This section finds the thickness of a film with (001) faces at which the minimum direct gap of HfSe2 (P2_1/c) comes to 1.095 eV, within 0.003 eV, using calculations with PBE in CP2K. All structures used here had previously been relaxed with PBEsol. Calculations are available only at 6.5, 9.7, 12.9 and 16.2 Å.

The search begins at 6.5 Å, which gives 1.233 eV.

At the first setting, which lies at the edge of the range, the value was too high. The search continues on the only side left, with 9.7 Å, and the result is 1.096 eV. The target is reached within the tolerance, and the search finishes here.